Search over share of Co replaced by Ni for a target density in Al2Co (antifluorite)

We run the unnamed code with HSE06 at several values of the share of Co replaced by Ni until the density of Al2Co (antifluorite) lies within 0.006 g/cm³ of 4.168 g/cm³. The setup permits runs at 0, 25, 50, 75 and 100 %. No intermediate or further settings enter the calculation.

At 25 %, the first calculation yields 4.255 g/cm³.

We are above the target and do not yet know the direction, so we probe 0 %. The result is 4.292 g/cm³.

Drawing a straight line through the last two results, we expect the target at about 84 %. The run at 75 %, the nearest setting, yields 4.199 g/cm³.

A linear estimate from the last two runs places the target near 100 %. We run at 100 %, the closest setting available, and obtain 4.172 g/cm³.

With this result inside the tolerance around the target of 4.168 g/cm³, the search concludes after four runs.